This entry tracks a search for the pressure that brings the density of HfTiSn2O6 (I4mm) to 7.621 g/cm³, within 0.030 g/cm³, using PBEsol calculations in SIESTA. Bear in mind that we can only look at 0, 4, 8 and 12 GPa, since those are the settings for which runs can be done here.

Starting from 8 GPa, the first result is 7.466 g/cm³. The value so far is too low. Since pressure raises the density, the next setting to try is 12 GPa, which gives 7.624 g/cm³. That meets the target within the tolerance, which ends the search after two runs.